The question was which of 13 crystals of space group P3m1 has a band gap of 1.63 eV, within 0.06 eV. I calculated the band gap one candidate at a time with PBE in PySCF. All structures had been relaxed beforehand with PBEsol.

Below is the mean atomic mass of each candidate, which was known beforehand.

```
candidate	mean atomic mass (u)
TaGeSnC	96
Zn5HgTe5Se	104
Ga2InSbAs2	88
Si3GeC2	30
V4WCN4	46
Si3GeC4	26
GaAgTeSe	96
AlGa3In2N6	46
YGa3N4	44
InBN2	38
HfTiSi2C4	41
Al2Ga3InN6	38
In3BN4	51
```

For crystals of space group P3m1, previous results suggest that the mean atomic mass and the band gap mostly move in opposite directions. Candidates with a higher mean atomic mass should therefore have a smaller band gap, and I chose on that basis.

Zn5HgTe5Se came first and gave 0.15 eV. Too low, so I picked YGa3N4, whose mean atomic mass of 44 u is lower. Its result was 1.61 eV. Since this is within the tolerance, this crystal is the answer, found after two runs.